Among 11 point defects in crystals that contain molybdenum, the workflow searches for one with a change in volume per atom of -1.1 % within 0.2 %. The change in volume per atom is obtained from rVV10 calculations in the unnamed plane-wave code, one candidate at a time. Previous calculations have determined the distance to the site's neighbours of each candidate. These values are collected in the table below.

```
candidate	crystal structure	defect	mean distance to neighbours (Å)
Mo4Te5Se3	Pm	Bi-doped, cell of 24 atoms	3.08
W3MoSe8	Imm2	V-doped, cell of 24 atoms	2.53
MoTe2	P6_3/mmc	6.25% Se	2.59
NbMoTe4	P-6m2	Fe-doped, cell of 24 atoms	2.69
NbMoTe2Se2	P-6m2	Sb-doped, cell of 24 atoms	2.83
ZrMoSe4	P-6m2	Te-doped, cell of 24 atoms	2.92
ZrMo3Te8	Pm	Bi-doped, cell of 24 atoms	2.99
Mo2Te3S	Cm	8.33% P	2.44
WMoSe2S2	P3m1	Br-doped, cell of 36 atoms	2.71
CrMo3Se4S4	P3m1	Ta-doped, cell of 36 atoms	2.48
MoTeSe	P-6m2	Br-doped, cell of 24 atoms	2.70
```

Earlier results for point defects in crystals that contain molybdenum show that those with a larger distance to the site's neighbours mostly have a larger change in volume per atom. The next candidate is chosen with this in mind.

1. The first calculation is for Fe-doped NbMoTe4. Its change in volume per atom comes out as -0.6 %.
2. Because the value is too high, the search turns to MoTe2 with 6.25% Se, which has a smaller distance to the site's neighbours (2.59 Å). The calculation gives -1.1 %.

With this result inside the tolerance, the crystal is identified, and the workflow stops after two runs.